The question for Cd3Se2S (R3) is at which biaxial strain in the (0001) plane its volume per atom reaches 27.6 Å³, within 0.1 Å³. We answer it with PBEsol calculations in VASP 6.6.1. It is worth keeping in mind that the runs are limited to a fixed set of settings, namely 0, +1, +2 and +3 %.

The search begins at +3 %, where the value is 27.9 Å³.

Our current result is too high. We know from physics that stretching a crystal usually gives it more volume. This points to +1 % as the next setting, and the calculation gives 27.3 Å³.

The linear estimate from the last two runs is about +2.0 %. The nearest available setting is +2 %, and there the value is 27.6 Å³.

This agrees with the target within the tolerance, which concludes the search.